**Control of the transverse strain of Pb7Bi4Se13 (C2/m) by the strain along [100] under uniaxial stress**

The task is to find the strain along [100] under uniaxial stress at which Pb7Bi4Se13 (C2/m) has a transverse strain of 0.17 %, within 0.04 %, using PBEsol in VASP. Calculations are available only at the following settings: -1, -0.5, +0.5 and +1 %.

The run at -1 % comes first and gives 0.35 %. The result is too high, and because a crystal that is stretched in one direction usually shrinks across it, the next setting is +0.5 %. It yields -0.19 %. A straight line through the last two runs reaches the target at about -0.50 %. The nearest available setting, -0.5 %, gives 0.18 %. The value falls inside the tolerance around the target, 0.17 %, and the search ends.

All runs, in the order performed, are collected in the table below.

```
strain (%)  transverse strain (%)
-1                           0.35
0.5                         -0.19
-0.5                         0.18
```